**Finding the biaxial strain in the (001) plane that gives Zr3GeO8 (I-42m) a chosen band gap**

We want to find the biaxial strain in the (001) plane at which Zr3GeO8 (I-42m) has a band gap of 4.005 eV, give or take 0.010 eV. To find it, we run LDA calculations in CP2K. The available settings are limited to 0, +0.8, +1.6 and +2.4 %.

Starting at +1.6 %, the result is 3.837 eV. Too low so far. To see which way the value moves, we make a second run at 0 %, which gives 4.000 eV. The result is close enough to the target, so we are done after two runs.